**Identification of a crystal with a prescribed surface energy among films with (0001) faces**

Among 10 films with (0001) faces, a crystal with a surface energy of 0.34 J/m² within 0.06 J/m² is sought. The candidates are calculated one after another with MEAM in LAMMPS 22 Jul 2025. Earlier calculations provide the mean nearest-neighbour distance for each candidate, as summarized below.

\begin{tabular}{lrrr}
\hline
candidate & crystal structure & film & mean nearest-neighbour distance (Å) \\
\hline
CoNi3(0001) & P6\_3/mmc & 6.0 Å & 2.4644 \\
Al3Ni2(0001) & P-3m1 & 14.8 Å & 2.4423 \\
Pd(0001) & hcp & 13.9 Å & 2.7405 \\
MnFe2(0001) & CdI2 type & 4.9 Å & 2.3987 \\
Co(0001) & hcp & 18.1 Å & 2.4770 \\
CoCu2(0001) & P-3m1 & 12.7 Å & 2.5226 \\
CoNi2(0001) & CdI2 type & 18.0 Å & 2.4722 \\
MnFe2Ni9(0001) & P-3m1 & 12.1 Å & 2.4823 \\
Al(0001) & hcp & 11.7 Å & 2.8326 \\
Li(0001) & hcp & 20.0 Å & 3.0635 \\
\hline
\end{tabular}

Earlier results for films with (0001) faces show that those with a larger mean nearest-neighbour distance mostly have a lower surface energy. This trend was used to guide the choice of candidates. For CoNi2(0001), the first crystal calculated, the surface energy comes out as 1.58 J/m². The result lies above the target. Accordingly, Al(0001), whose mean nearest-neighbour distance of 2.8326 Å is larger, is calculated next and gives 0.55 J/m². The value is too high, and Li(0001), having a larger mean nearest-neighbour distance of 3.0635 Å, is therefore examined. It gives 0.37 J/m². This crystal is therefore the one that was sought, and the search was concluded after three runs.